From a set of 10 crystals of four elements, a crystal with an effective hole mass of 0.27 mₑ (tolerance 0.05 mₑ) is sought. The calculations are carried out with PBEsol+U in VASP, for one candidate at a time. Relaxation of the crystal structures had been carried out beforehand with PBEsol.

The table below shows the minimum direct gap of each candidate, as obtained in earlier calculations.

```
candidate,structure,minimum direct gap (eV)
TiSnPb2O6,P4mm,2.3
MgCd3SeS3,R3m,1.3
Zn4Te2SeS,Amm2,0.8
CuAuRe2O8,I-4,1.1
MgZn2CdS4,P3m1,1.8
LuAl2GaO6,Cm,3.2
ZrTiPb2O6,P4/mmm,2.2
ZnCd3SeS3,R3m,1.1
Zn2AlIn3O8,R-3m,1.7
Zn2Sn2AsP3,C2,0.7
```

In earlier results for crystals of four elements, those with a larger minimum direct gap have, for the most part, a larger effective hole mass. The selection of candidates takes this into account.

The search begins with CuAuRe2O8, for which the calculated effective hole mass is 1.58 mₑ.

That is too high, so the next candidate has a smaller minimum direct gap: Zn2Sn2AsP3, at 0.7 eV. It gives 0.15 mₑ.

From the last two results, a linear estimate suggests a minimum direct gap of about 0.7 eV. The nearest candidate still available is Zn4Te2SeS, with a minimum direct gap of 0.8 eV. It returns 0.25 mₑ.

The result is within the tolerance, and the search ends with this crystal.